We search 8 crystals of space group Amm2 that contain oxygen for a density of states near the Fermi level of 0.32 states/eV per atom, allowing a tolerance of 0.02 states/eV per atom. Each candidate is treated individually with VASP at the PBE+rVV10L level. The crystal structures entering these calculations had been optimized with PBEsol.

The table below lists the previously known mean atomic mass of each candidate.

```json
[
  {"candidate": "TaWO5", "mean atomic mass (u)": 63.5},
  {"candidate": "CuAgO4", "mean atomic mass (u)": 39.2},
  {"candidate": "CoAgO4", "mean atomic mass (u)": 38.5},
  {"candidate": "RuWO5", "mean atomic mass (u)": 52.1},
  {"candidate": "NiAgO4", "mean atomic mass (u)": 38.4},
  {"candidate": "VWO5", "mean atomic mass (u)": 45.0},
  {"candidate": "IrWO5", "mean atomic mass (u)": 65.2},
  {"candidate": "WMoO5", "mean atomic mass (u)": 51.4}
]
```

As earlier results for crystals of space group Amm2 that contain oxygen show, candidates whose mean atomic mass is higher usually have a density of states near the Fermi level that is lower. The search is steered by this trend.

The first candidate is NiAgO4, with a calculated density of states near the Fermi level of 0.50 states/eV per atom. With the result too high, WMoO5 is selected for its higher mean atomic mass (51.4 u). Its calculated value is 0.32 states/eV per atom. This crystal is therefore the one sought, and the search ends after two runs.